# Determination of the biaxial strain in the (111) plane that yields a target product of resistivity and mean free path in W (bcc)

The target is a product of resistivity and mean free path of 7.705 ×10⁻¹⁶ Ω m² for W (bcc), within 0.040 ×10⁻¹⁶ Ω m². The corresponding biaxial strain in the (111) plane is located by a sequence of PBE calculations in Elk. All values refer to crystal structures that had been relaxed with PBEsol in an earlier step. Runs can be performed at -2, -1, 0, +1 and +2 % and at no other settings.

The search begins at 0 %, where the value is 8.047 ×10⁻¹⁶ Ω m².

This exceeds the target. To establish which way the value changes, a second run is made at -1 %, with the result 7.728 ×10⁻¹⁶ Ω m².

With this result inside the tolerance, the search ends.